The goal is a density of 5.39 g/cm³ for GaInSe2 (R3m), within 0.01 g/cm³. We look for the biaxial strain in the (0001) plane that gives it. The runs use LDA in CP2K 2026.2. There are runs at -1, 0, +1 and +2 %. Those are the only settings we can use.

First try: 0 %. That gives 5.52 g/cm³.

The value came out too high. What we know is that stretching a crystal usually lowers its density. So +2 % is the sensible next step. It gives 5.39 g/cm³.

That result falls inside the tolerance. The search ends here, with two runs in total.